Question for this entry: at which biaxial strain in the (0001) plane does the density of Si2Ge (P-3m1) come to 3.29 g/cm³ (within 0.01 g/cm³)? I answer it with PBEsol runs in GPAW. My runs have to be done at one of -2, -1, 0, +1 and +2 %.

Run 1 at 0 %: 3.40 g/cm³. Result is too high. From physics, stretching a crystal usually lowers its density. Next I ran +1 %, and it gave 3.34 g/cm³. Drawing a straight line through the last two points puts the target near +1.8 %. At +2 %, the nearest available, the result is 3.29 g/cm³. Good enough: the result is within tolerance, and I made three runs in total.